Among 11 crystals that contain aluminium, I search for a band gap of 3.7 eV within 0.2 eV, using LDA in VASP for one candidate after another. The calculations start from structures previously relaxed with PBE.

The mean atomic mass of each candidate is already known and is listed below.

\begin{tabular}{lrr}
\hline
candidate & structure & mean atomic mass (u) \\
\hline
Al2SiO5 & Pnma & 20.26 \\
CaZrAl2Se6 & I-42m & 65.91 \\
Al3GaIn2N6 & P3m1 & 38.70 \\
Al5Cd & P2/m & 41.22 \\
NbAlO4 & Imm2 & 30.65 \\
AlPO4 & P3\_121 & 20.33 \\
AlGaCo2 & P4/mmm & 53.64 \\
ScAlSi2O7 & C2 & 21.83 \\
LiAlIr4O8 & F-43m & 66.49 \\
BaCaAl7Ga & P2 & 43.60 \\
AlCu5 & P2/m & 57.45 \\
\hline
\end{tabular}

I chose candidates with this in mind: among crystals that contain aluminium, earlier results show that the band gap is mostly smaller where the mean atomic mass is higher. For AlCu5, the first candidate, I get 0.0 eV. The result is too low. I move to a lower mean atomic mass and try NbAlO4 (30.65 u), which gives 3.6 eV. It matches the target of 3.7 eV, so the search ends with this crystal.